The aim is to find, among 9 crystals that contain silicon, one whose minimum direct gap comes to 0.7 eV, within 0.1 eV. I ran LDA in CP2K for one candidate at a time. Here are the candidates with their formation energy, as found in earlier calculations:

```
candidate          formation energy (eV/atom)
Si2GeO6 (C222)                          -2.60
SiGe5 (P2_1)                             0.15
Zn2SiGeN4 (Pc)                          -0.86
Si2CO2 (I-4m2)                          -1.72
Si5GeP8 (Cc)                             0.01
CdSiAs2 (I-42d)                         -0.10
Si4SnC5 (P3m1)                           0.07
TiSi2SnO8 (P-4m2)                       -2.59
Si7Sn (P-43m)                            0.07
```

The choice of candidates follows earlier results for crystals that contain silicon: there, those whose formation energy is higher mostly have a minimum direct gap that is smaller.

1. I started with TiSi2SnO8, whose minimum direct gap came out as 3.9 eV.
2. That is too high, so I moved to a crystal with a higher formation energy: Zn2SiGeN4, at -0.86 eV/atom. It gave 3.2 eV.
3. To bring the value down, I turned to a crystal with a higher formation energy. That was SiGe5, at 0.15 eV/atom, which gave 0.7 eV.

This crystal is the one I was looking for, so the search ends here.